Matching a required uniaxial stress of LaP (rock salt) through the strain along [001] under uniaxial stress

This search looked for the strain along [001] under uniaxial stress that gave LaP (rock salt) a uniaxial stress of 2.51 GPa, within 0.30 GPa. The uniaxial stress was calculated with PBEsol, using the unnamed plane-wave code. For this question, the available settings were -1.5, -0.75, +0.75 and +1.5 %, and each run used one of these values.

At +0.75 %, the first calculation gave 1.24 GPa.
At this point the value was too low. From physics, more stretching needs more tensile stress. Following this, +1.5 % was run next and gave 2.38 GPa.
This result was close enough to the target of 2.51 GPa, and the search was stopped after two runs.